The following question is considered: at which thickness of a film with (11-20) faces is an electron affinity of 3.472 eV obtained for ZnS (wurtzite), within 0.008 eV? It is answered by calculations with PBEsol in VASP 6.6.1. The settings open to calculation are restricted to 5.7, 7.6, 9.5 and 11.3 Å.

The search is begun at 5.7 Å, where 3.409 eV is obtained. A value that is too low was obtained in the first run, which used the end point of the range of settings. The remaining settings all lie on one side of it, and 9.5 Å is taken next. It gives 3.513 eV. Since the target falls between the values obtained at 5.7 Å and 9.5 Å, a run at 7.6 Å, which lies between these settings, follows. The result is 3.469 eV. The deviation from the target of 3.472 eV is within the tolerance, so the search stops here, after three runs in all.